Among 12 crystals that contain magnesium, which one has a longitudinal speed of sound close to 5.34 km/s? We accept anything within 0.10 km/s. Each run is a PET-MAD-S 1.6 calculation in UPET 0.3.1. First, the known values. Earlier calculations give each candidate's mean nearest-neighbour distance, as listed here.

| candidate | structure | mean nearest-neighbour distance (Å) |
|---|---|---|
| Mg2CdAg3 | P-3m1 | 2.85 |
| Mg2TaN3 | C2/m | 2.13 |
| Mg5AlIn | C2/m | 2.89 |
| Mg6AlSn | P-6m2 | 3.09 |
| Mg3Zn5Te8 | Pm | 2.67 |
| MgPbS2 | R-3m | 2.74 |
| MgRu6As2P2 | Amm2 | 2.42 |
| Mg3Zn6Cd3Se4S8 | Cm | 2.40 |
| CaMgNF | I-4m2 | 2.25 |
| La4Mg3Zn | Im-3m | 3.40 |
| Mg4CdSe4S | Imm2 | 2.54 |
| Mg2CdTe2Se | P3m1 | 2.70 |

We can lean on earlier results for crystals that contain magnesium. In those, the longitudinal speed of sound is mostly lower where the mean nearest-neighbour distance is larger. So we pick candidates with that in mind. Take MgPbS2 first. It gives 4.52 km/s. Too low. We move to Mg4CdSe4S, whose mean nearest-neighbour distance is smaller at 2.54 Å. That gives 4.54 km/s. We fell short. So we pick CaMgNF, which has a smaller mean nearest-neighbour distance of 2.25 Å. The result is 7.29 km/s. A linear estimate from the last two points says the mean nearest-neighbour distance should be about 2.46 Å. The closest remaining candidate is MgRu6As2P2, with 2.42 Å. Its result is 5.84 km/s. Here is where the search ends. The results so far, together with the rule we searched by, put the wanted crystal at a mean nearest-neighbour distance between 2.42 Å and 2.54 Å. None of the untried candidates falls in that window. The closest we got was MgRu6As2P2, at 5.84 km/s. That took four runs in total.